Which of 12 crystals of two elements has a minimum direct gap of 3.7 eV, within 0.1 eV? The minimum direct gap is calculated for one candidate at a time, with PBEsol in VASP. For each candidate, the formation energy had already been calculated. These values are collected in the table below.

| candidate | structure | formation energy (eV/atom) |
|---|---|---|
| LiS | P6_3/mmc | -0.97 |
| Ba3Si2 | P4_32_12 | -0.44 |
| CaBr2 | fluorite | -2.13 |
| Ga2O3 | P6_3/mmc | -1.90 |
| MgO2 | R-3m | -1.74 |
| Li3Sb | P6_3/mmc | -0.64 |
| LuCl3 | P6_3/m | -2.23 |
| Co2O3 | R-3c | -1.18 |
| NaO | P-62m | -1.12 |
| BeTe | wurtzite | -0.34 |
| CsI | CsCl type | -1.70 |
| InF3 | P321 | -2.49 |

A trend known from earlier results for crystals of two elements was used: a higher formation energy mostly goes with a smaller minimum direct gap. First, Ga2O3 is calculated, giving a minimum direct gap of 2.1 eV. The last value lies below the target. Moving to a lower formation energy, InF3 (-2.49 eV/atom) is calculated, and 3.9 eV is obtained. The straight line through the two latest results indicates a formation energy of about -2.42 eV/atom. Among those left, LuCl3, at -2.23 eV/atom, is nearest. It yields 3.8 eV. The target 3.7 eV is thereby met, so this crystal was taken as the one looked for.